To find the biaxial strain in the (0001) plane for which the mean nearest-neighbour distance of HfTi2CN2 (P3m1) equals 2.195 Å within 0.002 Å, we run a series of PBE calculations in VASP. The choice is restricted to the settings -1, 0, +1 and +2 %, since runs are possible at these values only.

The search begins at -1 %, with a result of 2.161 Å.

So far the value is too low. Since stretching a crystal usually moves its atoms apart, the next run moves to the side that this points to, with 0 %, and gives 2.172 Å.

A linear estimate from the last two results puts the target near +2.1 %. We therefore run at +2 %, the closest available setting, and obtain 2.194 Å.

With the result inside the tolerance around the target of 2.195 Å, the search is complete.